The aim is a density of 6.868 g/cm³ for ZnIn2SnO6 (P-6m2), within 0.030 g/cm³, by changing the pressure. Each setting was calculated with PET-OMAD-S, using UPET. One thing to be aware of is that the setting cannot be varied freely. Runs are possible at 0, 5, 10 and 15 GPa and at no other values.

At 0 GPa, the starting point, the result is 6.681 g/cm³. The current result is too low, and pressure raises the density. Putting those two together, the next setting to try was 10 GPa. It gave 7.074 g/cm³. The last two points, joined by a straight line, hit the target at about 4.8 GPa. The nearest setting to that is 5 GPa, which comes out at 6.887 g/cm³. That is within the tolerance, so the search stops here.